This workflow looks for the strain along [001] under uniaxial stress that brings the minimum optical phonon frequency of SnO2 (rutile) to 37.88 cm⁻¹, allowing a deviation of 1.00 cm⁻¹, and answers the question with LDA calculations in SIESTA 5.4.2. Calculations are limited to a fixed set of settings, namely -2, -1, 0, +1 and +2 %.

A first calculation at 0 % yields 54.22 cm⁻¹. Because the result is too high and one run cannot tell which way to go, +1 % is tried as a second setting, giving 55.98 cm⁻¹.

The last step moved the value the wrong way, so the next run is at -1 %, on the other side, and gives 37.56 cm⁻¹. With this, the target of 37.88 cm⁻¹ is met within the tolerance, and no further runs are needed.